Sought: the share of As replaced by P at which ZnAlAsS (R3m) has a longitudinal speed of sound of 6.053 km/s, within 0.050 km/s. Calculated with PET-OMat-S in UPET 0.3.1. No settings other than 0, 33.3, 66.7 and 100 % are available for runs.

A first run at 0 % yields 5.458 km/s. The result of the first run, made at an end of the range, is too low. Only settings on one side are left, and 66.7 % comes next, giving 6.047 km/s. Result at 66.7 %: 6.047 km/s. This meets the target of 6.053 km/s.